Target: ionisation energy of 4.661 eV, tolerance 0.060 eV, among 9 films with (100) faces that contain sulfur. Ionisation energy is computed per candidate, using LDA in VASP. Structures were relaxed beforehand with HSE06.

Band gap of the candidates, from earlier calculations:

```
candidate          crystal structure    film  band gap (eV)
Ag2SnSeS2(100)                Cmc2_1  18.3 Å          0.532
Mg2ZnSe2S(100)                Cmc2_1  18.5 Å          2.343
Cu2SiS3(100)                  Cmc2_1  16.2 Å          1.571
Ag3AsS4(100)                  Pmn2_1   7.7 Å          1.443
Mg2AlAgS4(100)                 I-42m  14.2 Å          1.345
K2S3(100)                     Cmc2_1  14.3 Å          1.277
Sr2ZnCu2S2O2(100)             I4/mmm   6.0 Å          0.243
AlCu2BS4(100)                    I-4  10.1 Å          0.892
SrS3(100)                       Aea2  10.1 Å          0.937
```

Earlier results for films with (100) faces that contain sulfur show that a larger band gap mostly comes with a higher ionisation energy. This guides the choice of candidate.

Starting with Mg2ZnSe2S(100), the ionisation energy comes out as 6.176 eV. Result too high. Next candidate K2S3(100), band gap 1.277 eV, smaller than before. Result 4.814 eV. The result is above target, so SrS3(100), with a smaller band gap of 0.937 eV, is next. It gives 4.633 eV. The result is close enough to 4.661 eV, so this crystal is the one. Search finished.